The task was to set the strain along [0001] under uniaxial stress so that Al2GaP3 (P3m1) had a uniaxial stress of 1.07 GPa, within 0.20 GPa. Calculations with PBEsol in VASP answered it. We could run the calculations at -1.6, -0.8, +0.8 and +1.6 % and at no other settings.

A first run at -1.6 % came out at -2.42 GPa.

More stretching needs more tensile stress. The value so far was too low, so this fixed the side to search. We ran +0.8 % and obtained 1.20 GPa.

This lay within the tolerance of the target, so we stopped.